## Finding the strain along [1-100] under uniaxial stress that gives Li2HCl (R-3m) the wanted volume per atom

The question is simple to state: what strain along [1-100] under uniaxial stress gives Li2HCl (R-3m) a volume per atom of 13.406 Å³, to within 0.007 Å³? Calculations with MACE-MPA-0 in MACE provide the answer. For this question, I am limited to 0, +1, +2 and +3 %.

A run at 0 % comes first, and it yields 13.320 Å³.

My result is too low at this point. Since stretching a crystal usually gives it more volume, the next setting should be +2 %. It gives 13.402 Å³. That is close enough to the target of 13.406 Å³, and I stop after two runs.